### Searching among crystals with the rock-salt structure for a chosen Debye temperature

This search asks which of 10 crystals with the rock-salt structure reaches a Debye temperature of 342 K, with a tolerance of 10 K. The calculations use PET-OMAD-S in UPET 0.3.1 and treat the candidates one by one. Before we start, it helps to look at what earlier calculations tell us. The following table gives the mean nearest-neighbour distance for each candidate.

```
candidate  mean nearest-neighbour distance (Å)
CdO                                     2.3488
ZnO                                     2.1337
GeC                                     2.1695
NiSe                                    2.4485
ZnS                                     2.5090
RbF                                     2.8061
NaH                                     2.3978
SnSe                                    2.9732
ZnTe                                    2.8302
ZnSe                                    2.6356
```

To choose among the candidates, we rely on earlier results for crystals with the rock-salt structure. In those, a larger mean nearest-neighbour distance has mostly been accompanied by a lower Debye temperature.

To get started, we calculate NiSe and obtain 292 K. To bring the value up toward the target, we pick a crystal with a smaller mean nearest-neighbour distance, namely CdO with 2.3488 Å. It yields 347 K. With this result we have found the crystal we were after, and no further calculations are needed. In total, the search for 342 K took two runs.